To find the biaxial strain in its plane that gives ZrHfS4 (single layer) a mean nearest-neighbour distance of 2.571 Å (within 0.001 Å), I ran SIESTA with PBE at several settings. Keep in mind that the settings are limited to 0, +0.75, +1.5 and +3 %.

The starting point was +1.5 %, which gave 2.573 Å. The value is too high. From physics, stretching a crystal usually moves its atoms apart. So the next run uses 0 %. The result is 2.561 Å.

The target lies between the results at 0 % and +1.5 %. So I tried +0.75 %, which lies between them. It gave 2.567 Å. The search ends without a match. The target of 2.571 Å lies between the results for +0.75 % and +1.5 %, which are neighbouring settings. Both miss the tolerance. +1.5 % comes closest, with 2.573 Å. A line between the two points gives about +1.25 %.